The question here is at which share of Nb replaced by Ta the band gap of NbAlO4 (Cmmm) reaches 1.54 eV, within 0.02 eV. Calculations with PBE in CP2K are used to answer it. Before these calculations, all structures were relaxed with r2SCAN. Calculations are available only at the following settings: 0, 25, 50, 75 and 100 %.

A first calculation at 25 % yields 1.44 eV. This is too low, and from one run alone we cannot tell which way to go. A second run at 50 % gives 1.53 eV. With that, the target is met within the tolerance, and the search ends.